This search looks through 14 crystals that contain oxygen for a density of 6.901 g/cm³, within 0.200 g/cm³. I ran MACE-MPA-0+D3(BJ) calculations in MACE 0.3.16 for one candidate after another.

Below, each candidate is shown with its mean atomic mass, known in advance.

```
candidate   structure  mean atomic mass (u)
RbLiTa2O6       Fm-3m                  55.0
TiSnPb2O6       Fm-3m                  67.7
SiGeO4           Pmmm                  27.5
Na2NbPO6          R32                  26.6
Li3SbO4         P-43m                  25.8
LiHO             Cmcm                   8.0
BaSrHfTiO6      F-43m                  54.7
ZrHfGe2O8        Cmm2                  45.2
In2GeSnO7          Cm                  48.5
ScAlIn2O6          R3                  39.8
ZrTiPb2O6        I4mm                  64.9
Sr2TiPbO6       Fm-3m                  52.6
MgZrAl2O6      P4/mmm                  26.5
TiP2O7           P2_1                  22.2
```

To choose among the candidates, I rely on earlier results for crystals that contain oxygen, which show that those with a higher mean atomic mass mostly have a higher density.

1. I began with LiHO, whose density I calculated as 1.738 g/cm³.
2. Since the value falls short of the target, I took Sr2TiPbO6, whose mean atomic mass is higher at 52.6 u. The result was 6.419 g/cm³.
3. From a straight line through the last two results, the target lies at a mean atomic mass of about 57.2 u. The run for RbLiTa2O6, the nearest remaining candidate at 55.0 u, gave 7.152 g/cm³.
4. The result is above the target. Next came BaSrHfTiO6, with a lower mean atomic mass of 54.7 u, which gave 6.809 g/cm³.

That matches the target of 6.901 g/cm³ within the tolerance, so this is the crystal I was after.